At what biaxial strain in the (001) plane does HfTiW2O8 (P2/m) have a mean nearest-neighbour distance of 1.9912 Å, to within 0.0009 Å? I find out with calculations in VASP 6.6.1, using PBEsol. I can only run calculations at the following settings: -2.4, -1.2, 0, +1.2 and +2.4 %.

A first calculation at 0 % yields 1.9856 Å. I next try +1.2 %, because the current value is too low and stretching a crystal usually moves its atoms apart. The run gives 1.9909 Å. This result lies close enough to 1.9912 Å, and the search ends after two runs.